### Screening crystals that contain indium by volume per atom

We have 11 crystals that contain indium and want the one whose volume per atom is 38.599 Å³, give or take 0.700 Å³. Using AM05 in Quantum ESPRESSO, we compute the volume per atom candidate by candidate. The mean atomic mass is already known for every candidate, as listed below.

\begin{tabular}{lr}
\hline
candidate & mean atomic mass (u) \\
\hline
InGaZnO4 (R3m) & 45 \\
Sc2InN3 (P-3m1) & 41 \\
ScIn3N4 (P-43m) & 56 \\
InCuO2 (P6\_3/mmc) & 53 \\
Sc3InC (Pm-3m) & 52 \\
InBSbN (P3m1) & 65 \\
GaInAs2 (P-4m2) & 84 \\
InBi (zinc blende) & 162 \\
In4SbAsP2 (P-42m) & 90 \\
GaInP2 (P-4m2) & 62 \\
YInAu2 (Heusler) & 149 \\
\hline
\end{tabular}

We can use a trend from earlier results. For crystals that contain indium, the volume per atom is mostly larger where the mean atomic mass is higher.

The first candidate is InGaZnO4, and its volume per atom comes out as 11.709 Å³.

That is too low, so next we take a crystal with a higher mean atomic mass: InBi, whose mean atomic mass is 162 u. It gives 38.404 Å³.

That matches 38.599 Å³ within the tolerance, so this crystal is our answer.